Adjusting the share of N replaced by C to obtain a chosen volume per atom for Hf2Ti2NbN5 (Imm2)

To find the share of N replaced by C at which Hf2Ti2NbN5 (Imm2) has a volume per atom of 10.920 Å³, within 0.030 Å³, a series of PBEsol calculations was run in the unnamed plane-wave code. Only the settings 0, 40, 60, 80 and 100 % were available for the runs.

Starting from 60 %, the first result is 10.825 Å³. To learn which way the value moves, a second run is made at 40 %, since the result so far is too low. This run gives 10.709 Å³.

From the last two runs, a linear estimate puts the target at about 76 %. The closest setting available is 80 %, and there the result is 10.980 Å³. Both neighbouring settings, 60 % and 80 %, miss the tolerance, although the target of 10.920 Å³ lies between their results. The search therefore reports 80 % as the closest, with 10.980 Å³. Interpolating linearly between the two results gives an estimate of about 72 %.